## Locating a chosen band gap among crystals that contain selenium

We ask which of 10 crystals that contain selenium has a band gap of 2.96 eV, within 0.07 eV. We compute the band gap for one candidate at a time with PBE0 in VASP. Before computing these properties, we relaxed each structure with PBEsol. The table below lists the known mean atomic mass of each candidate.

\begin{tabular}{lrr}
\hline
candidate & structure & mean atomic mass (u) \\
\hline
TiSe2 & I-42d & 69 \\
LiSe3I & P6\_3 & 74 \\
Ca3GeSe4 & Pm-3m & 64 \\
Mg2Zn2TeSe3 & R3m & 68 \\
Zn6Te3Se2S & P31m & 80 \\
Li2HSeCl & Imma & 26 \\
MgPbSeS & R3m & 86 \\
Mg4TeSeS2 & P3m1 & 46 \\
PbSe & rock salt & 143 \\
ZnPbSeS & R3m & 96 \\
\hline
\end{tabular}

Earlier results for crystals that contain selenium show that a higher mean atomic mass mostly goes with a smaller band gap. This trend guides the choice of candidates. We start with Ca3GeSe4, which gives 1.98 eV. The value lies below the target, so we move to a lower mean atomic mass. Mg4TeSeS2 has 46 u and gives 3.00 eV. This crystal is therefore the one sought, and the search ends.